This search concerns MoP (WC type) and its change in volume per atom. The target is -2.60 %, with a tolerance of 0.10 %. The setting to vary is the pressure, and the runs use PBE in ABINIT. We can run calculations at the following settings only: 2, 4, 6 and 8 GPa.

At 2 GPa, the first run gives -0.91 %. With the starting setting at the edge of what is available and its result above the target, the search can only proceed in one direction. It moves to 4 GPa, where the calculation returns -1.78 %.

A straight line through the last two runs reaches the target at about 5.9 GPa. The nearest available setting is 6 GPa. It gives -2.61 %. This value is close enough to -2.60 %. The search ends after three runs.